The search seeks, among 12 crystals that contain nitrogen, one with a band gap of 0.63 eV to within 0.10 eV, calculating each candidate in turn with PBE+D3(BJ) in VASP 6.6.1. Earlier calculations provide the formation energy for every candidate, as shown below.

```
candidate,structure,formation energy (eV/atom)
AlB6N7,Fmm2,-1.150
HfTiBrN2Cl,Pm,-1.720
HfTiN2Cl2,Pmm2,-1.762
InB3N4,P-6m2,0.822
NaLiH8C6N6O8,P1,-0.925
Al2B2SbN3,P3m1,-0.526
NbMoI2N2,P-6m2,0.088
BiSbN2F2,C2/c,-0.760
AlCuNCl,R3m,-0.025
AlB7P2N6,Cm,-0.504
WMoI2N2,P-6m2,0.421
B3PN2,Amm2,-0.275
```

Among crystals that contain nitrogen, a higher formation energy has mostly gone with a smaller band gap in earlier results. The choice of candidates follows this rule.

The first candidate, HfTiN2Cl2, gives a band gap of 0.97 eV. Too high, so the search turns to a higher formation energy, choosing HfTiBrN2Cl (−1.720 eV/atom), which gives 1.11 eV. The result for HfTiBrN2Cl moved away from the target, against the rule of thumb, so formation energy is not the only factor. To lower the result, AlB6N7, with a higher formation energy of −1.150 eV/atom, is calculated next: 3.21 eV. Contrary to the rule of thumb, AlB6N7 departs further from the target, showing that formation energy does not decide alone. To lower the result, NbMoI2N2, with a higher formation energy of 0.088 eV/atom, is calculated next: 0.00 eV. A straight line through the last two results puts the target at a formation energy of about −0.155 eV/atom. Of those left, B3PN2 comes nearest (−0.275 eV/atom) and gives 0.64 eV. This crystal meets the criterion, and the search concludes after five runs.